### Choosing the strain along [100] under uniaxial stress for a set volume per atom in YTaSi2O8 (I-4m2)

The question is which strain along [100] under uniaxial stress brings the volume per atom of YTaSi2O8 (I-4m2) to 11.215 Å³ within 0.020 Å³. It is answered by runs with PBE in VASP 6.6.1. Results can be obtained at -2, -1, 0, +1 and +2 % only.

The search starts at -2 %. The result is 11.140 Å³.

So far the value is too low. It is known that stretching a crystal usually gives it more volume. This points to 0 % as the next setting. The result is 11.290 Å³.

Joined by a straight line, the last two runs reach the target at about -1.0 %. So the next run is at -1 %, the nearest setting available. It gives 11.214 Å³.

The result is close enough to the target. No further runs are needed.